### Adjusting biaxial strain in the (0001) plane to reach a target strain normal to the plane in ZnSe (wurtzite)

This entry records a search for the biaxial strain in the (0001) plane at which ZnSe (wurtzite) has a strain normal to the plane of 1.57 %, to within 0.20 %. All runs use Stillinger-Weber in LAMMPS 22 Jul 2025. It should be recorded that runs were possible at -2, -1, +1 and +2 % and at no other settings.

The initial run at -1 % returned 0.84 %. It is known that a crystal that is stretched in a plane usually gets thinner across it. As the present value is too low, the search moved to -2 %, which gave 1.69 %.

This result falls within the accepted tolerance around the target of 1.57 %. No further setting was tested. Exactly 1.57 % would correspond to approximately -1.86 %, by interpolation between the runs.